Goal: find which of 17 films that contain tin comes to a surface energy of 0.23 J/m², within 0.04 J/m². I ran PET-OMAD-S in UPET, one candidate after another. The mean nearest-neighbour distance of each candidate is already known from earlier calculations, and I list it in the table below.

```json
[
  {"candidate": "Sn4S5(001)", "crystal structure": "I4/m", "film": "8.3 Å", "mean nearest-neighbour distance (Å)": 2.6549},
  {"candidate": "CdSn3Se4(10-10)", "crystal structure": "R-3m", "film": "3.6 Å", "mean nearest-neighbour distance (Å)": 2.6571},
  {"candidate": "InAuSn(0001)", "crystal structure": "R-3m", "film": "15.3 Å", "mean nearest-neighbour distance (Å)": 2.8429},
  {"candidate": "SnGeSiC(11-20)", "crystal structure": "R3m", "film": "7.5 Å", "mean nearest-neighbour distance (Å)": 2.0500},
  {"candidate": "MgSnN2(11-20)", "crystal structure": "P3m1", "film": "3.4 Å", "mean nearest-neighbour distance (Å)": 1.9601},
  {"candidate": "MgSnSeS(11-20)", "crystal structure": "R3m", "film": "3.9 Å", "mean nearest-neighbour distance (Å)": 2.5061},
  {"candidate": "TiSnO4(110)", "crystal structure": "I4_1md", "film": "9.5 Å", "mean nearest-neighbour distance (Å)": 1.9046},
  {"candidate": "Sn2Pb3Te4Se(100)", "crystal structure": "I4mm", "film": "4.5 Å", "mean nearest-neighbour distance (Å)": 2.9498},
  {"candidate": "Ba2SnO4(001)", "crystal structure": "I4/mmm", "film": "6.6 Å", "mean nearest-neighbour distance (Å)": 2.2787},
  {"candidate": "SnPbSeS(11-20)", "crystal structure": "R3m", "film": "8.4 Å", "mean nearest-neighbour distance (Å)": 2.6966},
  {"candidate": "CuSn(10-10)", "crystal structure": "NiAs type", "film": "14.3 Å", "mean nearest-neighbour distance (Å)": 2.5568},
  {"candidate": "SnPb2S3(001)", "crystal structure": "Immm", "film": "12.4 Å", "mean nearest-neighbour distance (Å)": 2.7346},
  {"candidate": "Ti2ZnSn(110)", "crystal structure": "Pmmm", "film": "7.1 Å", "mean nearest-neighbour distance (Å)": 2.7492},
  {"candidate": "GeSnPbC(11-20)", "crystal structure": "P3m1", "film": "8.1 Å", "mean nearest-neighbour distance (Å)": 2.2921},
  {"candidate": "CuAu2Sn3(10-10)", "crystal structure": "P-3m1", "film": "11.1 Å", "mean nearest-neighbour distance (Å)": 2.6725},
  {"candidate": "Zr2SnC(11-20)", "crystal structure": "P6_3/mmc", "film": "6.7 Å", "mean nearest-neighbour distance (Å)": 2.3774},
  {"candidate": "Sn2TeSe(11-20)", "crystal structure": "R-3m", "film": "8.7 Å", "mean nearest-neighbour distance (Å)": 2.8274}
]
```

I chose the next candidate using a trend from earlier results for films that contain tin: where the mean nearest-neighbour distance is larger, the surface energy is mostly lower.

1. I began with TiSnO4(110) and got 1.00 J/m².
2. Above the target, so I went to a larger mean nearest-neighbour distance. Zr2SnC(11-20) (2.3774 Å) gives 2.06 J/m².
3. For Zr2SnC(11-20) the value went the wrong way despite its mean nearest-neighbour distance. The rule of thumb does not hold every time, and I carried on. To bring the value down I chose Sn2Pb3Te4Se(100), with a larger mean nearest-neighbour distance (2.9498 Å). It gives 0.24 J/m².

That matches the target of 0.23 J/m² within the tolerance, so this crystal is the one, found after three runs.